Sought is the crystal among 12 crystals of space group P4/mmm with a maximum zone-centre phonon frequency without LO shift of 268 cm⁻¹, within 20 cm⁻¹. The maximum zone-centre phonon frequency without LO shift is calculated one candidate at a time with PBEsol in VASP. Each candidate is listed below together with its known mean atomic mass.

| candidate | mean atomic mass (u) |
|---|---|
| TiNbRu6 | 93.4 |
| Sc2CoSn | 66.9 |
| NiRuSi4 | 45.4 |
| Sr2ScTaO6 | 49.7 |
| HfNbSi2 | 81.9 |
| TaAl5CuW | 70.4 |
| MgHfAl2O6 | 35.3 |
| Co2AgMo | 80.4 |
| NaLiBr2 | 47.4 |
| Sc3GaN4 | 32.6 |
| CuSiSb2 | 83.8 |
| BaLi4Se2I2 | 64.1 |

Among crystals of space group P4/mmm, a higher mean atomic mass has mostly been found together with a lower maximum zone-centre phonon frequency without LO shift in earlier calculations, and the search is guided accordingly. BaLi4Se2I2 is calculated first, giving 383 cm⁻¹. This is too high, so a crystal with a higher mean atomic mass is taken next: TaAl5CuW, with 70.4 u. It gives 378 cm⁻¹. Since the value is too high, Co2AgMo is calculated next for its higher mean atomic mass of 80.4 u. The result is 265 cm⁻¹. The search among the crystals ends here, since this one fulfils the condition.